Search over biaxial strain in the (100) plane for a chosen density of Cs6ZnSnS6 (Cm)

Target: a density of 3.857 g/cm³ for Cs6ZnSnS6 (Cm), within 0.010 g/cm³. Calculations with PET-MAD-S 1.6 in UPET search over biaxial strain in the (100) plane. Runs can be made at -2.4, -1.2, 0, +1.2 and +2.4 % and at no other settings.

At 0 %, the result is 3.795 g/cm³. It is known that stretching a crystal usually lowers its density. With the current value too low, the next setting is -1.2 %, giving 3.851 g/cm³. That meets the target of 3.857 g/cm³ within tolerance. The search stops here, after two runs.